### Finding the biaxial strain in the (110) plane that gives Si5Ge3 (P-43m) a chosen density

What biaxial strain in the (110) plane gives Si5Ge3 (P-43m) a density of 3.60 g/cm³, within 0.01 g/cm³? Tersoff calculations in LAMMPS provide the answer. Calculations are available only at -3, -2, -1 and 0 %.

Starting at 0 %, the value is 3.55 g/cm³. The value so far is too low. Since stretching a crystal usually lowers its density, the next setting is -2 %, which gives 3.65 g/cm³. A linear estimate from the last two runs puts the target near -1.0 %. The closest available setting is -1 %, which gives 3.60 g/cm³. The search therefore ends, since the result is within the tolerance.

The following table gives every run in the sequence in which it was carried out.

| strain (%) | density (g/cm³) |
|---|---|
| 0 | 3.55 |
| -2 | 3.65 |
| -1 | 3.60 |